Using RPBE in SIESTA 5.4.2, I calculate the formation energy of 13 crystals that contain aluminium one by one until one comes to -2.1014 eV/atom, within 0.0800 eV/atom. Below is the mean atomic mass of all candidates, known before the search.

```
candidate  structure  mean atomic mass (u)
SrAl2Ge2       P-3m1                 57.37
Al8CuAg3        C222                 50.25
Al2GaInO6         R3                 33.45
Al5AgTe8       F-43m                 90.26
AlGaO3           R3m                 28.94
Ca2AlAuO4     P4/mmm                 46.01
AlGaO3           R32                 28.94
Al3SbAsP        P3m1                 51.43
SrAl2Ga2       P-3m1                 56.21
YAlGaN3         Imm2                 37.94
Ta3Al3C5          Cm                 62.17
AlSb        wurtzite                 74.37
LaAlInAu3       P2/m                145.27
```

To pick candidates, I rely on what earlier results show for crystals that contain aluminium: those with a higher mean atomic mass mostly have a higher formation energy. For AlGaO3 (R3m), the first candidate, I get a formation energy of -2.2174 eV/atom. Too low. The next candidate should have a higher mean atomic mass, so I pick Al2GaInO6 (33.45 u), which gives -2.1136 eV/atom. This is the crystal I was after, which ends the search.